## Selection of a crystal by work function from films that contain silicon

The aim is to find which of 12 films that contain silicon has a work function of 5.14 eV, within 0.05 eV. The work function is calculated with LDA in VASP, one candidate at a time.

Earlier calculations provide the mean nearest-neighbour distances below for the candidates.

```
candidate        crystal structure                     film  mean nearest-neighbour distance (Å)
MnCo2Si(110)               Heusler                    7.8 Å                                2.327
WMoSi4(100)                   C2/m                   15.6 Å                                2.549
PdPtSi2(010)                P2_1/m                    7.1 Å                                2.368
AlMoSi(001)                      –   8 Å, Al at the surface                                2.574
CoNiSiGe(010)               Pmc2_1                   17.2 Å                                2.248
SrCuAgSi(11-20)                R3m                    8.4 Å                                2.565
NiPtSi2(010)                Pmc2_1                   17.2 Å                                2.302
CoPt2IrSi4(100)                  –   7 Å, Co at the surface                                2.260
TiVCo2Si2(010)              P2_1/m                    5.4 Å                                2.286
Hf10Ga2Si3(101)                  –  10 Å, Ga at the surface                                2.683
MoSi2(001)                       –   8 Å, Si at the surface                                2.514
Co2NiSi6(10-10)              P-3m1                    9.7 Å                                2.264
```

The choice is guided by earlier results for films that contain silicon: where the mean nearest-neighbour distance is larger, the work function is mostly smaller.

1. The first candidate is Hf10Ga2Si3(101), with a work function of 3.93 eV.
2. To raise the result, MnCo2Si(110) is chosen for its smaller mean nearest-neighbour distance of 2.327 Å. It gives 5.11 eV.

The result meets the target of 5.14 eV within tolerance, and the search ends with this crystal after two runs.